The question here is at which pressure the band gap of Y2InCu3O6 (C2/m) reaches 2.16 eV, within 0.01 eV. I answered it with PBEsol calculations in the unnamed plane-wave code. I should say that runs are possible at 0, 4, 8 and 12 GPa and at nothing in between.

I started at 4 GPa, which gave 2.00 eV. This is below the target, but a single run doesn't show which way to move. A second run at 0 GPa gave 1.90 eV. A straight line through the last two runs reaches the target at about 10.4 GPa. The nearest setting available is 12 GPa, which gave 2.16 eV. With 2.16 eV at 12 GPa, the target is met. In all, this took three runs.